**Screening crystals that contain aluminium by minimum direct gap**

The task was to find, among 14 crystals that contain aluminium, one whose minimum direct gap was 3.0 eV within 0.1 eV. Candidates were calculated one at a time with PBE in GPAW 26.7.0. The structures had been relaxed beforehand with PBEsol.

The known mean atomic mass of all candidates is given below.

<table>
<tr><th>candidate</th><th>mean atomic mass (u)</th></tr>
<tr><td>AlGaSbAs (Pmm2)</td><td>73</td></tr>
<tr><td>Al3GaO6 (Cm)</td><td>25</td></tr>
<tr><td>ScAl3N4 (C2/m)</td><td>23</td></tr>
<tr><td>Al4SbAsP2 (Cm)</td><td>46</td></tr>
<tr><td>Al6SbAsP4 (Cm)</td><td>40</td></tr>
<tr><td>GaAl3N4 (P3m1)</td><td>26</td></tr>
<tr><td>ZrZnAl2N4 (Pm)</td><td>33</td></tr>
<tr><td>ScAl3N4 (Cm)</td><td>23</td></tr>
<tr><td>AlGa2P2N (Imm2)</td><td>40</td></tr>
<tr><td>AlGa2In2N5 (Imm2)</td><td>47</td></tr>
<tr><td>AlGaCu2O4 (Pnnm)</td><td>36</td></tr>
<tr><td>AlIn3As3P (Pm)</td><td>78</td></tr>
<tr><td>AlBAs2 (R3m)</td><td>47</td></tr>
<tr><td>Al3GaP4 (P-43m)</td><td>34</td></tr>
</table>

In earlier results for crystals that contain aluminium, the minimum direct gap was mostly smaller when the mean atomic mass was higher. The candidates were chosen with this in mind. The first candidate was Al6SbAsP4, with a minimum direct gap of 1.1 eV. This was too low, so the next candidate had a lower mean atomic mass: ScAl3N4 (Cm), at 23 u. It gave 3.8 eV. The linear estimate pointed to a mean atomic mass of about 28 u. Among the remaining candidates, GaAl3N4 was nearest with 26 u, and it gave 3.4 eV. This was too high, so the next candidate had a higher mean atomic mass: ZrZnAl2N4, at 33 u. It gave 2.5 eV. The results from four runs and the search rule narrowed the mean atomic mass of the wanted crystal to between 26 u and 33 u. No untried candidate fell inside those bounds, so the search ended without a find. The closest value obtained was 3.4 eV, for GaAl3N4.